Here the task is to find, among 9 crystals of space group I4_1/amd, a crystal whose basal-plane product of resistivity and mean free path is 20.760 ×10⁻¹⁶ Ω m², with a tolerance of 0.500 ×10⁻¹⁶ Ω m². Each candidate is calculated separately with r2SCAN, running the unnamed code. I start from the volume per atom of the candidates, which is known from earlier calculations:

| candidate | volume per atom (Å³) |
|---|---|
| LaGe2 | 24.1 |
| LaGa2 | 23.8 |
| LaSi2 | 21.8 |
| Si | 15.2 |
| Sc2N | 16.0 |
| AgPt | 16.2 |
| NbB2 | 9.2 |
| Sn | 27.6 |
| TaB2 | 9.1 |

Within crystals of space group I4_1/amd, earlier results point to a trend: the volume per atom and the basal-plane product of resistivity and mean free path mostly increase together. I choose the next candidate with this in mind.

For TaB2, the first candidate, I find 5.836 ×10⁻¹⁶ Ω m².

The value falls short, so I look for a larger volume per atom and pick LaGe2, at 24.1 Å³. Its result is 20.770 ×10⁻¹⁶ Ω m².

That is within the tolerance, so this is the crystal I was looking for.